## Volume per atom of Pb2SeS (R-3m) and the biaxial strain in the (0001) plane required for a given value

Which biaxial strain in the (0001) plane gives Pb2SeS (R-3m) a volume per atom of 28.54 Å³, to a tolerance of 0.04 Å³? Runs with PET-OMat-S in UPET settle the question. The settings open to calculation are restricted to -1.5, -0.75, 0, +0.75 and +1.5 %.

A first run at -0.75 % gives 28.33 Å³. The value so far is too low. Since stretching a crystal usually gives it more volume, the next setting is +0.75 %, which gives 28.70 Å³. Drawing a straight line through the two latest results gives roughly +0.10 %. The run is made at 0 %, the nearest available, and returns 28.52 Å³. That result lies within the tolerance, and the search is complete.